Calculations with PBEsol in VASP are used to find the biaxial strain in the (001) plane that gives ScH2 (fluorite) a minimum optical phonon frequency of 1004.7 cm⁻¹, with a tolerance of 3.0 cm⁻¹. Runs are available at 0, +1, +2 and +3 % and at no intermediate or further settings.

At +3 %, the first calculation gives 968.9 cm⁻¹. The first run used a setting at one end of the available range, and the result was too low. Only settings on one side are therefore left, and +2 % was run next. It gave 987.6 cm⁻¹. From the last two runs, a linear estimate gives roughly +1.1 %. The next run is therefore at +1 %, the nearest possible setting, and gives 1005.2 cm⁻¹. This is sufficiently close to the target of 1004.7 cm⁻¹, so the search ends after three runs.